The aim is a density of 9.8 g/cm³ for MoTeSe (R3m), within 0.1 g/cm³. The share of Mo replaced by W required is searched for with PBE+D3(BJ) in the unnamed plane-wave code. No settings other than 0, 33.3, 66.7 and 100 % were considered in the runs.

The search is started at 33.3 %, which gives 8.4 g/cm³. The value falls short of the target, but the direction of change cannot be told from a single run. A further run at 66.7 % gives 9.1 g/cm³. Since the last step fell short, the setting is moved further in the same direction, to 100 %. This yields 9.8 g/cm³. The target is thus met within the tolerance after three runs.